Calculations with PBEsol in Quantum ESPRESSO 7.5 are used to find out which pressure brings the lattice parameter a of TaAl3 (I4/mmm) to 3.8144 Å, to within 0.0050 Å. Calculations can only be carried out at the following settings: 0, 3, 6 and 9 GPa.

The search starts at 9 GPa, where the result is 3.7548 Å. Because pressure usually shortens the lattice parameters, and the value at this point is too low, it makes sense to move to 6 GPa. This run gave 3.7767 Å. Following a straight line through the last two points, the target should be reached at about 0.8 GPa. At 0 GPa, the closest setting available, the result is 3.8262 Å. Since the target falls between the values at 0 GPa and 6 GPa, a run is made at 3 GPa, which lies in between. This gives 3.8004 Å. The search ends without a match. The results for 0 GPa and 3 GPa bracket the target of 3.8144 Å, but both are outside the tolerance, and there is no setting between them. The nearest result is 3.8262 Å, from 0 GPa. Drawing a straight line between the two results gives an estimate of about 1.4 GPa for the target.